**AlCl3 (C2/m): finding the pressure that gives a target mean nearest-neighbour distance**

At which pressure does the mean nearest-neighbour distance of AlCl3 (C2/m) come to 2.312 Å, within 0.001 Å? This is determined here by calculations with MACE-MPA-0+D3(BJ), carried out in MACE. Only the settings 0, 1, 2 and 4 GPa were available for the runs.

A first calculation at 0 GPa returns 2.329 Å. At this point the result is too high. It is known that pressure usually brings the atoms closer together. This points the search toward 2 GPa, where the value is 2.312 Å. That value is close enough to the target of 2.312 Å, and no further runs are needed.